The task is to pick out, among 9 crystals of three elements, one with a maximum zone-centre phonon frequency without LO shift of 457.77 cm⁻¹, within 8.00 cm⁻¹. Each candidate is calculated in turn with PET-OMat-S in UPET 0.3.1. The mean atomic mass of all candidates is already available and is shown below.

| candidate | structure | mean atomic mass (u) |
|---|---|---|
| CoNi2Cu | R3m | 60 |
| MgInSb | half-Heusler | 87 |
| Co2RuSi | Heusler | 62 |
| Ti3CoSi4 | Pm | 39 |
| Zr4Fe3Mo5 | C2/m | 84 |
| VSi4C5 | R3m | 22 |
| ZrCoSi4 | Amm2 | 44 |
| Mn6SnBi | P-6m2 | 82 |
| Ti3SiGe4 | P-43m | 58 |

Among crystals of three elements, the mean atomic mass and the maximum zone-centre phonon frequency without LO shift tend to move in opposite directions in earlier results, so a higher mean atomic mass points to a lower maximum zone-centre phonon frequency without LO shift. This helps decide where to look. First in line is Zr4Fe3Mo5, with a calculated maximum zone-centre phonon frequency without LO shift of 302.55 cm⁻¹. The value lies below the target. A lower mean atomic mass is needed, and Co2RuSi, with 62 u, gives 255.52 cm⁻¹. The result for Co2RuSi does not follow the rule of thumb and ends up further from the target. Clearly the mean atomic mass is not everything, and the search proceeds. Since the value is below the target, the search moves to a crystal with a lower mean atomic mass, namely Ti3CoSi4 (39 u), which gives 456.50 cm⁻¹. The result sits close enough to the target to settle the matter, and the search ends with this crystal after three runs.